The question for KAuO2 (Cmcm) is which strain along [001] under uniaxial stress gives a uniaxial stress of 3.3 GPa within 0.3 GPa. Runs with PBE in VASP 6.6.1 settle it. Calculations can be done at -2, -1, +1 and +2 % only, which sets the resolution of the answer.

We start at -1 % and obtain -1.6 GPa.

The current result is too low, and more stretching needs more tensile stress. The search accordingly continues with +1 % and obtains 1.6 GPa.

The straight line through the last two results meets the target at roughly +2.1 %. Running at the nearest setting, +2 %, gives 3.2 GPa.

With this, the target is met and the search is complete.